For 13 films with (110) faces, the ionisation energy is not yet known. The crystal that reaches 4.74 eV, within 0.08 eV, is located by calculating the candidates successively with WC in SIESTA 5.4.2. All structures used here were first relaxed with PBEsol.

Earlier calculations provide the band gap for every candidate. These values are given in the following table.

```
candidate      crystal structure                    film  band gap (eV)
In2AsP(110)                    –   9 Å, P at the surface          1.000
GaN(110)             zinc blende                   8.1 Å          1.600
LaTaN2O(110)                Fmmm                   5.6 Å          2.010
HgSe(110)            zinc blende                  13.1 Å          0.412
TiRhAs(110)                    –  8 Å, As at the surface          0.167
Sc3In2N5(110)               C2/m                   9.1 Å          0.749
In2SbAs(110)                   –  9 Å, Sb at the surface          0.726
In2AsN(110)                    –   9 Å, N at the surface          0.208
AlAs(110)            zinc blende                  14.1 Å          0.774
In2PN(110)                Pmc2_1                  13.3 Å          0.545
SiC(110)             zinc blende         6.2 Å, H-capped          2.409
Sc2Si2O7(110)               C2/m                  15.2 Å          4.038
ZrPtGe(110)         half-Heusler                  10.8 Å          0.161
```

For films with (110) faces, previous results indicate that the ionisation energy is mostly higher where the band gap is larger. The choice of the next candidate is based on this trend. The first calculation concerns In2AsP(110), and the result is 5.07 eV. The value lies above the target. The search therefore turns to In2PN(110), whose band gap of 0.545 eV is smaller, and obtains 5.08 eV. The outcome for In2PN(110) departs from what the band gap would suggest, moving away from the target. With this in mind, the search is continued. A smaller band gap is called for, as the last value was too high. For TiRhAs(110), with a band gap of 0.167 eV, the calculation gives 3.99 eV. The last two results, joined by a straight line, suggest a band gap of about 0.427 eV. Among the candidates not yet calculated, HgSe(110) (0.412 eV) is closest. It gives 5.30 eV. According to a linear estimate, a band gap of approximately 0.307 eV should meet the target. The nearest of the remaining crystals is In2AsN(110), whose band gap is 0.208 eV, and the calculation gives 4.79 eV. This value agrees with the target of 4.74 eV within the tolerance, so this crystal is the one sought.